Problem: find the biaxial strain in the (001) plane at which the volume per atom of Co4NiPd3 (Amm2) reaches 12.515 Å³ within 0.010 Å³. The volume per atom is calculated with EAM in LAMMPS. The set of permitted settings is restricted to -3, -2, -1 and 0 %.

Starting at 0 %, the result is 12.720 Å³. The setting -2 % is chosen next, since the value so far is too high and stretching a crystal usually gives it more volume. The calculation at -2 % gives 12.510 Å³. The deviation from 12.515 Å³ is within the tolerance. The search is complete after two runs.